Let's search 10 crystals that contain lithium for one whose maximum zone-centre phonon frequency without LO shift comes to 359.86 cm⁻¹, within 10.00 cm⁻¹, calculating one candidate at a time with LDA in SIESTA 5.4.2. So we start from what earlier calculations give for the volume per atom of each candidate:

| candidate | volume per atom (Å³) |
|---|---|
| LiTaO3 (R3c) | 10.182 |
| Li2InPb (Heusler) | 19.372 |
| LiZn (P4/mmm) | 12.777 |
| LiAgCl2 (R-3m) | 17.727 |
| LiMg (CsCl type) | 18.990 |
| LiAlGe (half-Heusler) | 17.273 |
| LiInS2 (P3m1) | 21.763 |
| Li2O (antifluorite) | 7.719 |
| LiZnN (half-Heusler) | 9.229 |
| LiSbS2 (Pmmm) | 21.724 |

Because earlier results for crystals that contain lithium show a larger volume per atom mostly paired with a lower maximum zone-centre phonon frequency without LO shift, the volume per atom guides which candidate to try.

We start with Li2InPb, whose maximum zone-centre phonon frequency without LO shift comes out as 296.63 cm⁻¹. Below the target. Next is LiAgCl2, whose volume per atom is smaller at 17.727 Å³, giving 305.17 cm⁻¹. The result lies below the target. The next candidate therefore has a smaller volume per atom, namely LiZn at 12.777 Å³, and gives 424.31 cm⁻¹. The value is too high. A crystal with a larger volume per atom is taken next, LiAlGe (17.273 Å³), and gives 358.68 cm⁻¹. This is the crystal that meets 359.86 cm⁻¹, and we stop.